The aim is to find, among 11 crystals that contain oxygen, a crystal with a band gap of 4.6 eV, to within 0.2 eV. Each candidate is calculated in turn with PBE+D4 in the unnamed plane-wave code.

Below, I list the known mean atomic mass of every candidate.

| candidate | mean atomic mass (u) |
|---|---|
| CaO (rock salt) | 28.04 |
| BeSO4 (I-4) | 17.51 |
| GdO (zinc blende) | 86.62 |
| Na2O (antifluorite) | 20.66 |
| BaSnO3 (cubic perovskite) | 60.81 |
| Li2O (antifluorite) | 9.96 |
| HfSiO4 (I4_1/amd) | 45.10 |
| HfO2 (P4_2/nmc) | 70.16 |
| Al2O3 (C2/m) | 20.39 |
| SrO2 (I4/mmm) | 39.87 |
| SrSnO3 (I4/mcm) | 50.87 |

For crystals that contain oxygen, earlier results show mean atomic mass and band gap mostly moving in opposite directions: a higher mean atomic mass usually means a smaller band gap. I pick candidates accordingly.

My first run is for CaO. The band gap is 3.6 eV. Below the target, so the next candidate should have a lower mean atomic mass. BeSO4, at 17.51 u, gives 7.0 eV. Fitting a straight line to the last two results gives a mean atomic mass of about 24.94 u. The nearest candidate left is Na2O, at 20.66 u, which gives 1.9 eV. Too low. I pick Al2O3, with a lower mean atomic mass of 20.39 u, and get 4.6 eV. That puts it within the tolerance of the target, so this is the crystal sought, found after four runs.